Screening films with (010) faces that contain germanium for work function

Among 11 films with (010) faces that contain germanium, one with a work function of 4.586 eV within 0.040 eV is sought. Candidates are calculated one after another using PBEsol in Quantum ESPRESSO. Values of mean nearest-neighbour distance for the candidates, obtained in earlier calculations, are collected in the table below.

| candidate | crystal structure | film | mean nearest-neighbour distance (Å) |
|---|---|---|---|
| RuGeO4(010) | Cmmm | 6.3 Å | 1.858 |
| Ti5Al2Ge8(010) | – | 11 Å, Al at the surface | 2.588 |
| PdPtGe2(010) | Pmc2_1 | 18.4 Å | 2.470 |
| PtIrSiGe(010) | P2_1/m | 3.6 Å | 2.353 |
| PdPtSiGe(010) | Pmc2_1 | 18.3 Å | 2.444 |
| Pd2SiGe(010) | P2_1/m | 7.0 Å | 2.397 |
| TiPt2Ge3(010) | – | 12 Å, Ti at the surface | 2.470 |
| ZrTiSiGe(010) | P2_1/m | 7.4 Å | 2.543 |
| PtGe2(010) | – | 12 Å, Ge at the surface | 2.476 |
| IrGe(010) | Pnma | 3.6 Å | 2.415 |
| GeSn2Pb3(010) | Imm2 | 7.0 Å | 2.851 |

Among films with (010) faces that contain germanium, a larger mean nearest-neighbour distance has in earlier results mostly gone together with a smaller work function, and the selection follows this relation.

For the first candidate, GeSn2Pb3(010), the calculation gives 4.497 eV. This is too low, so a crystal with a smaller mean nearest-neighbour distance is taken next: Ti5Al2Ge8(010), whose mean nearest-neighbour distance is 2.588 Å. It gives 4.476 eV. Contrary to the guide, the result for Ti5Al2Ge8(010) lies further from the target. The mean nearest-neighbour distance alone does not decide the outcome, so the search proceeds. Since the result is too low, ZrTiSiGe(010) is chosen next for its smaller mean nearest-neighbour distance (2.543 Å). Its calculation yields 3.761 eV. For ZrTiSiGe(010), the value departs from the target rather than approaching it. The mean nearest-neighbour distance thus accounts for only part of the variation, and further candidates are needed. Since the result is too low, PtIrSiGe(010) is chosen next for its smaller mean nearest-neighbour distance (2.353 Å). Its calculation yields 4.649 eV. Following a straight line through the two most recent results leads to a mean nearest-neighbour distance near 2.366 Å. The next candidate is therefore Pd2SiGe(010), at 2.397 Å, giving 4.595 eV. The result matches the target of 4.586 eV within the tolerance, so this is the crystal that was looked for.